Screening crystals that contain yttrium for a chosen Fermi velocity

Which of 10 crystals that contain yttrium has a Fermi velocity of 2.826 ×10⁵ m/s, within 0.200 ×10⁵ m/s? To answer this, we calculate the Fermi velocity of one candidate after another with WC in GPAW 26.7.0. The mean nearest-neighbour distance of each candidate is known from earlier calculations and is listed in the following table.

| candidate | mean nearest-neighbour distance (Å) |
|---|---|
| YAlAs2 (P4/mmm) | 2.7749 |
| YHg (R-3m) | 3.1030 |
| YMg (CsCl type) | 3.2530 |
| YHg (rock salt) | 3.0322 |
| YZn (CsCl type) | 3.0460 |
| YB2 (P6/mmm) | 2.1557 |
| YS (rock salt) | 2.7293 |
| YPbBi2 (P4/mmm) | 3.3656 |
| YCu (CsCl type) | 2.9674 |
| YSe (rock salt) | 2.8459 |

The choice is guided by a tendency seen in earlier results for crystals that contain yttrium: a larger mean nearest-neighbour distance mostly goes with a lower Fermi velocity.

For YHg (rock salt), the first candidate, the Fermi velocity is found to be 3.893 ×10⁵ m/s. Too high a value calls for a larger mean nearest-neighbour distance. The next candidate is YMg, at 3.2530 Å, and it yields 2.861 ×10⁵ m/s. This meets the requirement, and the search is complete after two runs.